The task is to pick from 10 films that contain arsenic one whose electron affinity is 4.952 eV, to within 0.060 eV. I run LDA calculations in VASP for one candidate after another. Earlier calculations give the band gap of each candidate, as listed below.

| candidate | crystal structure | film | band gap (eV) |
|---|---|---|---|
| GaBSbAs(11-20) | R3m | 3.8 Å | 1.05 |
| AlAs(10-10) | wurtzite | 3.4 Å | 2.41 |
| Al3As2P(100) | I-4m2 | 7.9 Å | 1.09 |
| CdHgAsI(11-20) | R3m | 4.4 Å | 2.27 |
| B3SbAs2(100) | Imm2 | 6.9 Å | 0.33 |
| BeSnAs2(11-20) | R3m | 3.9 Å | 0.70 |
| Zn2Ge2As3P(110) | – | 8 Å, P at the surface | 0.36 |
| ZnSiAsP(11-20) | R3m | 7.7 Å | 0.48 |
| CaBe2As2(11-20) | P-3m1 | 9.5 Å | 0.91 |
| In3AsP2(110) | – | 12 Å, As at the surface | 0.92 |

In earlier results for films that contain arsenic, the electron affinity is mostly smaller when the band gap is larger. This tells me which candidate to try. I begin with GaBSbAs(11-20) and get an electron affinity of 4.303 eV. The value is too low, so the next candidate is B3SbAs2(100), with a smaller band gap of 0.33 eV. It yields 5.008 eV. This crystal meets the requirement, and the search ends.